Looking through crystals of space group R-3m for a given volume per atom

The question is which of 11 crystals of space group R-3m has a volume per atom of 11.932 Å³, within 0.700 Å³. I calculated the volume per atom for one candidate at a time, with SCAN in GPAW.

The candidates and their known mean atomic mass:

| candidate | mean atomic mass (u) |
|---|---|
| CuPt | 129.31 |
| Y | 88.91 |
| LiNiO2 | 24.41 |
| NaSbN2 | 43.19 |
| MgZnSe2 | 61.91 |
| GaInTe2 | 109.94 |
| NaNbN2 | 35.98 |
| ZrHf | 134.86 |
| GaTlTe2 | 132.33 |
| LiGaS2 | 35.20 |
| RhRu | 101.99 |

I went by a trend seen in earlier results for crystals of space group R-3m. Those with a higher mean atomic mass mostly have a larger volume per atom.

The search began with MgZnSe2. That gives 19.576 Å³. The value is too high. Next came LiNiO2, with a lower mean atomic mass of 24.41 u. That gives 8.384 Å³. A straight line through the last two results puts the target at a mean atomic mass of about 36.30 u. NaNbN2 comes nearest among those left, at 35.98 u. It gives 11.845 Å³. That matches the target of 11.932 Å³. The search ends with this crystal, after three runs.